We want to find, among 11 crystals that contain phosphorus, one with a cohesive energy of 4.75 eV/atom, give or take 0.06 eV/atom. Candidates are calculated one after another with RPA@HF in VASP 6.6.1. Before these calculations, all structures had been relaxed using r2SCAN.

The following table lists the candidates together with their mean atomic mass, known beforehand.

```json
[
  {"candidate": "CuPN2", "structure": "I-42d", "mean atomic mass (u)": 31},
  {"candidate": "B4AsP3", "structure": "Cm", "mean atomic mass (u)": 26},
  {"candidate": "AlPSe2S2", "structure": "C2", "mean atomic mass (u)": 47},
  {"candidate": "InP", "structure": "zinc blende", "mean atomic mass (u)": 73},
  {"candidate": "Al3InP4", "structure": "Pmm2", "mean atomic mass (u)": 40},
  {"candidate": "ZnAlPSe", "structure": "R3m", "mean atomic mass (u)": 51},
  {"candidate": "BP", "structure": "zinc blende", "mean atomic mass (u)": 21},
  {"candidate": "AlInBP3", "structure": "Cm", "mean atomic mass (u)": 41},
  {"candidate": "BeAl2SiP4", "structure": "I-42m", "mean atomic mass (u)": 27},
  {"candidate": "AlInAsP", "structure": "P3m1", "mean atomic mass (u)": 62},
  {"candidate": "AlP", "structure": "zinc blende", "mean atomic mass (u)": 29}
]
```

Previous results for crystals that contain phosphorus point to a trend: a higher mean atomic mass mostly comes with a lower cohesive energy. The search follows this trend. We start with Al3InP4, which gives 3.71 eV/atom. The value falls short of the target, which points to a lower mean atomic mass. The next candidate is BP, with 21 u, giving 4.93 eV/atom. From a straight line through the last two results, the mean atomic mass we want is about 24 u. The nearest remaining candidate is B4AsP3 (26 u), giving 4.73 eV/atom. This crystal is the one sought, which ends the search after three runs.